**WMoSe4 (P-6m2): the biaxial strain in the (0001) plane required for a prescribed band gap**

We sought the biaxial strain in the (0001) plane at which the band gap of WMoSe4 (P-6m2) reaches 0.80 eV, within 0.01 eV, using PBE+D3(BJ) calculations in GPAW. Runs can be carried out only at -1.2, 0, +1.2 and +2.4 %, with no intermediate settings.

A first calculation at 0 % gives a value of 0.77 eV. As the value falls short of the target and one run alone gives no indication of direction, we tried +2.4 % next and obtained 0.68 eV. According to a linear estimate from the last two runs, the target is reached at about −0.8 %. At −1.2 %, the closest available setting, we find 0.80 eV. The value is within the tolerance, which ends the search.